The task in this exercise is to find the pressure that brings the change in volume per atom of BaMoO3 (cubic perovskite) to -4.915 %, to within 0.300 %, using PBE as implemented in the unnamed code. Calculations are available only at the following settings: 5, 10, 15 and 20 GPa.

At 15 GPa, the first result is -6.939 %.

This is too low. With one point we cannot tell which way to go, so a second run is made at 10 GPa. It gives -4.911 %.

Since this result is within the tolerance of the target, no further run is needed.

For exactly -4.915 %, interpolation between the runs gives about 10.01 GPa.